Worked example: a target minimum direct gap among crystals that contain silicon

Which of these 15 crystals that contain silicon reaches a minimum direct gap of 3.3 eV, within 0.2 eV? Candidates are calculated singly with LDA in GPAW 26.7.0. A separate method, r2SCAN, was used to relax the structures first.

Each candidate's mean atomic mass is available from the start:

\begin{tabular}{lr}
\hline
candidate & mean atomic mass (u) \\
\hline
HfSi3C4 (P3m1) & 39 \\
SiTe2 (I-42d) & 94 \\
CdSi2SnO6 (C2/c) & 38 \\
Si6Ge3Sn3N16 (P1) & 35 \\
HfSi3O8 (C2/m) & 33 \\
ScNbSi2O8 (I-4m2) & 27 \\
Al2SiO5 (P-1) & 20 \\
HfSi5C6 (P3m1) & 33 \\
Si4Ge5Sn (Cm) & 59 \\
SiGeO4 (P312) & 27 \\
MgZnSi2As4 (I-4) & 56 \\
Si5SnN8 (Pm) & 27 \\
SiS2 (C222\_1) & 31 \\
Si7Ge (P-43m) & 34 \\
HfSiGeO6 (P2) & 42 \\
\hline
\end{tabular}

Guide: in earlier results for crystals that contain silicon, the minimum direct gap is mostly smaller where the mean atomic mass is higher.

The first candidate is Si7Ge, with a minimum direct gap of 0.4 eV. This is too low, so a crystal with a lower mean atomic mass comes next: Al2SiO5, with a mean atomic mass of 20 u. It gives 5.8 eV. To bring the value down, we choose a higher mean atomic mass. HfSi3O8 has 33 u and gives 3.3 eV. This crystal meets the tolerance and ends the search.